## Screening crystals that contain magnesium for cohesive energy

Given 12 crystals that contain magnesium, we look for one whose cohesive energy equals 2.8 eV/atom within 0.1 eV/atom, calculating candidates one by one with RPA@HF in VASP. All structures had been relaxed with HSE06 before these calculations were made. For all candidates, the mean atomic mass is available beforehand:

\begin{tabular}{lr}
\hline
candidate & mean atomic mass (u) \\
\hline
MgZnO2 (P3m1) & 30.4 \\
SrMgO2 (P4/mmm) & 36.0 \\
MgTe (wurtzite) & 76.0 \\
MgO (wurtzite) & 20.2 \\
MgSe (zinc blende) & 51.6 \\
MgS (wurtzite) & 28.2 \\
MgGeO3 (R-3) & 29.0 \\
MgCdSe2 (P-4m2) & 73.7 \\
MgCdS2 (P3m1) & 50.2 \\
MgGeN2 (R-3m) & 31.2 \\
MgZnS2 (P3m1) & 38.5 \\
MgGeS3 (R-3) & 38.6 \\
\hline
\end{tabular}

Earlier results for crystals that contain magnesium show that those with a higher mean atomic mass mostly have a lower cohesive energy. This guides the choice of the next candidate.

1. The first run concerns MgGeS3 and gives 3.3 eV/atom.
2. The result exceeds the target. We therefore choose MgSe, whose mean atomic mass is higher (51.6 u), and obtain 3.4 eV/atom.
3. The result for MgSe moved away from the target, against the rule of thumb. The mean atomic mass is therefore not the only factor. The search continues. Since the value exceeded the target, MgCdSe2, with its higher mean atomic mass of 73.7 u, was taken next, giving 2.9 eV/atom.

Since this agrees with the target 2.8 eV/atom, the crystal sought has been found.